The question for MgGeP2 (I-42d) is at which biaxial strain in the (100) plane its maximum zone-centre phonon frequency without LO shift reaches 383.05 cm⁻¹, within 0.90 cm⁻¹. We are answering it with PBEsol calculations in the unnamed plane-wave code. Runs are only possible at -2, -1, 0, +1 and +2 %.

Starting from 0 %, we get 380.48 cm⁻¹.

Since the value is too low and one run can't show the direction, we checked +2 % as well, which gives 372.08 cm⁻¹.

A straight line through the last two runs reaches the target at about -0.6 %. The nearest setting we can use is -1 %, which gives 384.75 cm⁻¹.

The search ends without a match. The target of 383.05 cm⁻¹ falls between the results for -1 % and 0 %, two neighbouring settings, yet both miss the tolerance. -1 % comes closest at 384.75 cm⁻¹, and interpolating linearly puts the target at roughly -0.6 %.

Here are all the runs so far, in the order they were made.

```
strain (%)	max. phonon at Γ, no LO shift (cm⁻¹)
0	380.48
2	372.08
-1	384.75
```